### Finding the pressure that gives Zr3HfO8 (P4/mmm) a target mean nearest-neighbour distance

Target: a mean nearest-neighbour distance of 2.1863 Å for Zr3HfO8 (P4/mmm), within 0.0008 Å. The pressure is varied. Runs use r2SCAN+SOC in the unnamed plane-wave code. Runs are available only at 0, 1.5, 3, 4.5 and 6 GPa.

Run 1 at 0 GPa gives 2.1985 Å.
So far the value is too high. The search moves to 3 GPa because pressure usually brings the atoms closer together. Result: 2.1903 Å.
A straight line through the last two runs reaches the target at about 4.5 GPa. The nearest setting available is 4.5 GPa. It gives 2.1863 Å.
This meets the target of 2.1863 Å. No further runs.

All runs are listed below in the order in which they were made.

| pressure (GPa) | mean nearest-neighbour distance (Å) |
|---|---|
| 0 | 2.1985 |
| 3 | 2.1903 |
| 4.5 | 2.1863 |